We look for the share of W replaced by Nb at which GaW3 (Pm-3n) has a density of 16.88 g/cm³. A deviation of up to 0.40 g/cm³ is accepted. The calculations use r2SCAN in VASP 6.6.1. Runs can be carried out at 0, 16.7, 50, 83.3 and 100 % and at no other settings.

A first calculation at 100 % yields 8.43 g/cm³. The first run was made at a setting at one end of the range, and its value was too low, so only settings on one side remain. The next run therefore uses 83.3 %, which gives 9.72 g/cm³. The last step helped but did not go far enough. The next run, at 50 %, goes further. It gives 12.41 g/cm³. The last step moved toward the target but fell short. So the next setting is 16.7 %, further along. The result is 15.32 g/cm³. The direction was right, but the step was too short. We go further, to 0 %. This gives 16.79 g/cm³. This value is close enough to 16.88 g/cm³. The search ends after five runs.